**On the choice of number of layers for a given minimum direct gap of Ga2TeSe (R3m)**

The aim is to find the number of layers at which the minimum direct gap of Ga2TeSe (R3m) reaches 1.1 eV, within 0.1 eV. This is determined by a series of r2SCAN+D3(BJ) calculations in GPAW. Calculations are available only at the following settings: 1, 2, 3 and 4 layers.

Starting at 1 layer, one obtains 1.8 eV. The initial calculation was made at an extreme setting and produced a value above the target. This leaves only settings on one side, and the search proceeds to 3 layers, for which the result is 1.1 eV. This agrees with the target of 1.1 eV within the tolerance, and the search ends after two runs.